I sought, among 11 crystals of space group Cm, a crystal with a Debye temperature of 277 K within 9 K. The Debye temperature was computed with PBEsol in the unnamed code, one candidate at a time. Earlier calculations provide the mean nearest-neighbour distance of every candidate, and I collect them here.

```
candidate    mean nearest-neighbour distance (Å)
Al3Ga3AsP5                                 2.367
Zn2AlAgSO3                                 1.953
GaCd2AgSeS3                                2.389
W2P3N                                      2.033
GaSb3P4                                    2.539
CaCu2SiSeS3                                2.255
Zn2CdTe2S                                  2.467
Sc3AlGaN5                                  2.122
ScAlIn2N4                                  2.002
Mg2Cd2TeS3                                 2.510
Ge2SnTe2Se                                 2.787
```

Among crystals of space group Cm, a larger mean nearest-neighbour distance has mostly gone together with a lower Debye temperature in earlier results, and I let this guide my choice. A first calculation, for W2P3N, gives 436 K. As the value is too high, I went on to CaCu2SiSeS3, whose mean nearest-neighbour distance of 2.255 Å is larger. The calculation gives 276 K. The search is over: this is the crystal that meets the target of 277 K.